### The thickness of a film with (110) faces required for a chosen mean nearest-neighbour distance in GaAs (Pa-3)

The problem is to find the thickness of a film with (110) faces at which the mean nearest-neighbour distance of GaAs (Pa-3) reaches 2.4381 Å, within 0.0020 Å. Calculations with LDA in GPAW 26.7.0 are used to answer it. Calculations are available only at the following settings: 4.9, 7.3, 9.7 and 12.2 Å.

The calculation at 4.9 Å, our starting point, gives 2.4671 Å. The first run was made at the extreme setting, and the value obtained is too high. Only settings on one side remain, so 9.7 Å is taken next. It gives 2.4192 Å. Between 4.9 Å and 9.7 Å the target must be crossed. Accordingly we calculate at 7.3 Å and find 2.4385 Å. The result therefore meets the target within the tolerance. In total, three runs were needed.